**Step by step: matching a target formation energy among crystals that contain tungsten**

The task is to pick, from 8 crystals that contain tungsten, a crystal whose formation energy is -1.92 eV/atom, give or take 0.06 eV/atom. Each candidate is calculated in turn with r2SCAN+rVV10, using VASP 6.6.1. Earlier calculations give us the mean nearest-neighbour distance of every candidate. These values are collected in the following table.

| candidate | mean nearest-neighbour distance (Å) |
|---|---|
| W2MoSi6 (C222) | 2.555 |
| NbWMoS6 (Cm) | 2.413 |
| ZnWPb2O6 (Fm-3m) | 2.110 |
| NbW3 (P2/m) | 2.746 |
| WGeO4 (Pnna) | 1.858 |
| W3MoTe4Se4 (Pm) | 2.615 |
| ReWSe2S2 (P-6m2) | 2.468 |
| NbW2MoSe8 (P-6m2) | 2.550 |

Earlier results for crystals that contain tungsten show that those with a larger mean nearest-neighbour distance mostly have a higher formation energy as well. We can use this to guide our choice among the candidates. The first candidate is W3MoTe4Se4. Its formation energy comes out as -0.34 eV/atom. Since the value exceeds the target, the next candidate should have a smaller mean nearest-neighbour distance. The calculation for WGeO4, whose mean nearest-neighbour distance is 1.858 Å, gives -1.96 eV/atom. We can stop here: this crystal meets the target of -1.92 eV/atom.